### Exercise: choosing from crystals of space group Pmc2_1 by minimum direct gap

The exercise asked which of 8 crystals of space group Pmc2_1 had a minimum direct gap of 4.49 eV, within 0.02 eV. The minimum direct gap was calculated with PBE+D3(BJ) in VASP, one candidate at a time. Earlier calculations had given the formation energy for every candidate. These values are collected in the following table.

```
candidate  formation energy (eV/atom)
Sn2SeS3                         -0.48
W2TeS3                          -0.70
Mo2SeS3                         -0.92
Sb2SeSI2                        -0.51
WMoTeSe3                        -0.49
BiSbSe2I2                       -0.53
SrH4O3                          -1.62
W2TeSe3                         -0.42
```

Earlier data on crystals of space group Pmc2_1 showed a higher formation energy mostly paired with a smaller minimum direct gap. The next candidate was chosen with this in mind.

Starting with Sb2SeSI2, we found a minimum direct gap of 1.42 eV. Since the value was below the target, the search moved to a lower formation energy with SrH4O3, at -1.62 eV/atom, which gave 4.49 eV. This crystal fell within the tolerance, so the search was complete after two runs.